This search looked for the share of S replaced by Cl that gave NbW2Se2S4 (Cm) a lattice parameter a of 12.3286 Å, within 0.0200 Å. The lattice parameter a was calculated with PBE+D3(BJ), using the unnamed code. For this question, the available settings were 0, 8.33, 12.5 and 25 %, and each run used one of these values.

The search began at 0 %, with a result of 12.2726 Å. Since the first run had been at the end of the available settings and its value was too low, the remaining candidates all lay on one side. Running 12.5 % next gave 12.3687 Å. A linear estimate from the last two runs put the target at about 7.3 %. The closest setting available was 8.33 %, and the run there gave 12.3283 Å. As this was close enough to 12.3286 Å, the search was finished.